For GaRu (CsCl type) I look for the pressure that brings the lattice parameter a to 2.968 Å, give or take 0.001 Å, using LDA in VASP. Runs are possible at 0, 1.5, 3, 4.5 and 6 GPa only, so I have to work with those points.

First run at 1.5 GPa: 2.964 Å.

The last result is too low, and pressure usually shortens the lattice parameters. I therefore chose 0 GPa as the next setting. Result: 2.970 Å. Between 0 GPa and 1.5 GPa there is no further setting to try. Their results bracket 2.968 Å, but neither falls within the tolerance. I note 0 GPa as the closest, with 2.970 Å, and a linear estimate of about 0.5 GPa for where 2.968 Å would be reached.